Locating a chosen Debye temperature within crystals of space group P6_3/mmc that contain silicon

Which of 8 crystals of space group P6_3/mmc that contain silicon has a Debye temperature of 333.58 K, within 5.00 K? To answer this, I calculated the Debye temperature of one candidate after another with MACE-MPA-0 in MACE. Each candidate's mean nearest-neighbour distance was already available from earlier calculations. I list them here.

```
candidate  mean nearest-neighbour distance (Å)
Cr2AlSi                                 2.5112
MgHfSi                                  2.7142
ScHfSi                                  2.7782
Zr2InSi                                 2.7425
Nb2SiAs                                 2.5457
Si                                      2.3678
HfMnSi                                  2.5691
Mn3Si                                   2.4695
```

I picked the next candidate using a trend seen in earlier results for crystals of space group P6_3/mmc that contain silicon, where those with a larger mean nearest-neighbour distance mostly have a lower Debye temperature.

Starting with HfMnSi, I obtain 363.61 K. Since the result exceeds the target, the next candidate has a larger mean nearest-neighbour distance. I took MgHfSi (2.7142 Å) and obtained 370.64 K. This does not follow the rule of thumb: MgHfSi lies further from the target. The mean nearest-neighbour distance alone therefore does not decide the result, and I continued. Since the result exceeds the target, the next candidate has a larger mean nearest-neighbour distance. I took ScHfSi (2.7782 Å) and obtained 332.27 K. This crystal is therefore the one I was looking for.